**Search for a target density among crystals of space group P6_3/mmc**

The search seeks, among 13 crystals of space group P6_3/mmc, one with a density of 5.8 g/cm³ to within 0.3 g/cm³, calculating each candidate in turn with r2SCAN in the unnamed code.

Known values of mean atomic mass for the candidates are as follows.

| candidate | mean atomic mass (u) |
|---|---|
| LiNbSe2 | 64.45 |
| MoTe2 | 117.05 |
| CaIn2As2 | 83.91 |
| Cs3Sc2Br9 | 86.27 |
| MoS2 | 53.36 |
| GaAs | 72.32 |
| HfH3 | 45.38 |
| Cd | 112.41 |
| MgS | 28.18 |
| CdS | 72.23 |
| InAs | 94.87 |
| Ti2O | 37.24 |
| Si | 28.09 |

Candidates are selected according to a trend among crystals of space group P6_3/mmc: earlier results show that a higher mean atomic mass mostly goes with a higher density. The first candidate, Si, gives a density of 2.3 g/cm³. To raise the result, GaAs, with a higher mean atomic mass of 72.32 u, is calculated next: 5.3 g/cm³. A straight line through the last two results puts the target at a mean atomic mass of about 79.69 u. Of those left, CaIn2As2 comes nearest (83.91 u) and gives 5.2 g/cm³. CaIn2As2 moves the result away from the target, so more than mean atomic mass matters. Since the value is too low, InAs follows, with its higher mean atomic mass of 94.87 u. The result is 5.7 g/cm³. This crystal meets the criterion, and the search concludes after four runs.